Among 13 crystals that contain magnesium, one with an effective electron mass of 0.148 mₑ, within 0.010 mₑ, is sought. The effective electron mass is calculated for one candidate after another with r2SCAN in VASP. The table below lists the band gap of the candidates as known from earlier calculations.

| candidate | band gap (eV) |
|---|---|
| Mg2Zn3Cd3O8 (Pm) | 0.98 |
| MgZnCdO3 (P1) | 1.51 |
| BaMgGe (half-Heusler) | 0.32 |
| Ca2MgS3 (P-3m1) | 2.97 |
| MgSnPbS3 (P3m1) | 0.35 |
| MgZn3Si2Ge2N8 (P1) | 3.33 |
| Mg2CdSe2S (Cmc2_1) | 2.72 |
| Mg2ZrSnO6 (Fm-3m) | 1.61 |
| CaMg2SbN (P4/mmm) | 0.46 |
| Mg3Zn2O5 (C2/m) | 3.52 |
| Mg4CdSe2S3 (R3m) | 2.77 |
| Mg2HfGeO6 (Cc) | 3.85 |
| Mg3Zn4Cd2Se9 (Cm) | 1.88 |

Earlier results for crystals that contain magnesium indicate that a larger band gap mostly comes with a larger effective electron mass, and the candidates are chosen with this in mind.

Mg2CdSe2S is calculated first and yields 0.219 mₑ. The value lies above the target. The next candidate, Mg3Zn4Cd2Se9, has a smaller band gap (1.88 eV) and yields 0.142 mₑ. This crystal matches the target of 0.148 mₑ, and the search is stopped.